**Which of the cadmium-doped crystals that contain carbon has the wanted change in volume per atom**

Candidates are 14 cadmium-doped crystals that contain carbon. Want change in volume per atom at 0.45 %, within 0.08 %. PBEsol in the unnamed code, one at a time. Below is the distance to the site's neighbours for every candidate, taken from earlier calculations.

<table>
<tr><th>candidate</th><th>crystal structure</th><th>defect</th><th>mean distance to neighbours (Å)</th></tr>
<tr><td>Ti2InC</td><td>P6_3/mmc</td><td>Cd-doped, cell of 32 atoms</td><td>3.055</td></tr>
<tr><td>NaIn2TlC2</td><td>P-6m2</td><td>Cd-doped, cell of 24 atoms</td><td>3.568</td></tr>
<tr><td>Nb2AlC</td><td>P6_3/mmc</td><td>Cd-doped, cell of 32 atoms</td><td>3.005</td></tr>
<tr><td>TaC</td><td>rock salt</td><td>Cd-doped, cell of 54 atoms</td><td>2.313</td></tr>
<tr><td>CuBC4N4</td><td>P-43m</td><td>Cd-doped, cell of 40 atoms</td><td>2.145</td></tr>
<tr><td>GaMo2C</td><td>P6_3/mmc</td><td>Cd-doped, cell of 32 atoms</td><td>2.936</td></tr>
<tr><td>TiV3Al2C2</td><td>P3m1</td><td>Cd-doped, cell of 32 atoms</td><td>2.853</td></tr>
<tr><td>Sc4C3</td><td>I-43d</td><td>Cd-doped, cell of 28 atoms</td><td>2.309</td></tr>
<tr><td>Y3SnC</td><td>Pm-3m</td><td>Cd-doped, cell of 40 atoms</td><td>3.410</td></tr>
<tr><td>Ti3AlC</td><td>Pm-3m</td><td>Cd-doped, cell of 35 atoms</td><td>2.973</td></tr>
<tr><td>SiC</td><td>P6_3mc</td><td>Cd-doped, cell of 48 atoms</td><td>2.155</td></tr>
<tr><td>Nb2GaC</td><td>P6_3/mmc</td><td>Cd-doped, cell of 32 atoms</td><td>3.005</td></tr>
<tr><td>Al2TeC</td><td>R3m</td><td>Cd-doped, cell of 64 atoms</td><td>2.155</td></tr>
<tr><td>ZnCN2</td><td>I-42d</td><td>Cd-doped, cell of 48 atoms</td><td>2.194</td></tr>
</table>

Among cadmium-doped crystals that contain carbon, earlier results link a larger distance to the site's neighbours to a smaller change in volume per atom in most cases. The choice follows this. Cd-doped Y3SnC first. Result: 0.27 %. Too low a result points to a smaller distance to the site's neighbours, and Cd-doped Ti2InC, at 3.055 Å, is calculated next, yielding −0.06 %. Cd-doped Ti2InC moved away from the target, against the rule of thumb. So distance to the site's neighbours is not all that counts. Search continues. Under target, so smaller distance to the site's neighbours next. Candidate Cd-doped TiV3Al2C2, distance to the site's neighbours 2.853 Å. Result: 1.32 %. From the last two results, a straight line points to a distance to the site's neighbours of about 2.980 Å. Ran Cd-doped Ti3AlC (2.973 Å): 0.47 %. This crystal is the one we wanted. Search done after four runs.